The density of states near the Fermi level of ReMoSe3S (single layer) is to reach 0.425 states/eV per atom within 0.007 states/eV per atom. The strain along a shortest lattice vector under uniaxial stress needed is found by calculations with LDA in GPAW. Prior structure relaxation: PBEsol. Calculations can be run at -1.2, 0, +1.2 and +2.4 % and at no other settings.

At 0 %: 0.460 states/eV per atom. Too high. One run does not show which way to go, so a second run at +2.4 %: 0.558 states/eV per atom. A straight line through the last two runs reaches the target at about -0.9 %. The nearest available setting, -1.2 %, gives 0.425 states/eV per atom. That matches 0.425 states/eV per atom within tolerance, and the search stops here, after three runs.